## Screening of crystals of space group R3m for a target net spin moment per atom

Question: which of 12 crystals of space group R3m has a net spin moment per atom of 1.225 μB, within 0.070 μB? The net spin moment per atom is calculated with r2SCAN in VASP 6.6.1, one candidate at a time.

Values of the mean nearest-neighbour distance from earlier calculations are given for each candidate in the table below.

| candidate | mean nearest-neighbour distance (Å) |
|---|---|
| LaFeO3 | 2.0601 |
| Fe2Co2Pt | 2.5053 |
| VSi4C5 | 1.8904 |
| FeCo3Ni | 2.4800 |
| MnBiO3 | 2.0116 |
| GaInCuO4 | 1.9650 |
| HfNb2CrC4 | 2.2048 |
| Fe3PO7 | 1.7371 |
| BaMnO3 | 2.0877 |
| CoBiO3 | 1.9785 |
| CoNi2Cu2 | 2.4689 |
| MnCo3Ni | 2.4827 |

Among crystals of space group R3m, a larger mean nearest-neighbour distance mostly goes with a larger net spin moment per atom, according to earlier results. The choice of the next candidate follows this trend.

CoNi2Cu2 is taken first. Result: 0.584 μB.

Since the result falls short of the target, the search turns to Fe2Co2Pt, whose mean nearest-neighbour distance is larger, at 2.5053 Å. Its result is 1.989 μB.

The result is too high. FeCo3Ni, with a smaller mean nearest-neighbour distance of 2.4800 Å, follows and gives 1.796 μB.

Search ended without a match. From the results obtained and the search rule, the wanted crystal should have a mean nearest-neighbour distance between 2.4689 Å and 2.4800 Å. No untried candidate falls in this interval. Closest result: FeCo3Ni, with 1.796 μB.